Target elastic constant C44: a search over crystals that contain calcium

We search 8 crystals that contain calcium for an elastic constant C44 of 17.1 GPa, within 2.0 GPa. Each candidate is calculated in turn with AM05 in SIESTA 5.4.2. The table below lists the volume per atom of each candidate from earlier calculations.

| candidate | volume per atom (Å³) |
|---|---|
| CaO (rock salt) | 13.74 |
| CaPd2 (cubic Laves) | 18.25 |
| CaCu2S2 (I4/mmm) | 16.26 |
| CaClF (P4/nmm) | 17.11 |
| CaIn2Te4 (I-4) | 35.35 |
| NaCaLaBr6 (P312) | 33.03 |
| CaSnO3 (R-3) | 13.68 |
| NaCaLaCl6 (P312) | 28.22 |

Among crystals that contain calcium, earlier results link a larger volume per atom to a lower elastic constant C44 in most cases. We use this to choose.

The search begins with CaIn2Te4. The calculated elastic constant C44 is 7.4 GPa. The value is below the target, so we pick a smaller volume per atom. NaCaLaBr6 has 33.03 Å³ and gives 12.9 GPa. Too low. Next is NaCaLaCl6, whose volume per atom is smaller at 28.22 Å³. The result is 16.3 GPa. This crystal is the one that was looked for.